The task is to find, among 14 crystals that contain arsenic, one with a volume per atom of 24.0 Å³, to within 0.6 Å³. Each candidate needs its own r2SCAN calculation in VASP. For each candidate you already know the mean atomic mass, as listed here.

| candidate | structure | mean atomic mass (u) |
|---|---|---|
| AlIn2AsN4 | I-4 | 48 |
| ScAlAs2 | P4/mmm | 55 |
| Al4As3N | P-43m | 43 |
| Al3BAs2P2 | Pm | 38 |
| BAs | R-3m | 43 |
| Al2Ga2SbAs2P | C2 | 62 |
| K2PdAs2 | Cmcm | 67 |
| AlTlAsP | R3m | 84 |
| GaB2SbAs2 | P3m1 | 60 |
| Ba2VAsN4 | P4mm | 57 |
| TaNbAs4 | P2/m | 96 |
| In6SbAsP4 | C222 | 84 |
| Al6AsP2N3 | P3m1 | 28 |
| In4Sb2AsP | Pm | 101 |

For crystals that contain arsenic, previous calculations show that mean atomic mass and volume per atom mostly rise together. A higher mean atomic mass thus points to a larger volume per atom, and we choose accordingly. In6SbAsP4 comes first, with a volume per atom of 27.6 Å³. To bring the value down, you take K2PdAs2, with a lower mean atomic mass (67 u), and obtain 28.3 Å³. Contrary to the rule, K2PdAs2 moves away from the target. So the mean atomic mass is only part of the picture, and the search goes on. To bring the value down, you take AlIn2AsN4, with a lower mean atomic mass (48 u), and obtain 14.1 Å³. Too low, so you choose GaB2SbAs2, whose mean atomic mass is higher at 60 u. The calculation gives 18.2 Å³. Since the value falls short of the target, Al2Ga2SbAs2P comes next, with a higher mean atomic mass of 62 u. It gives 23.6 Å³. The value is close enough to 24.0 Å³, so this crystal is the answer.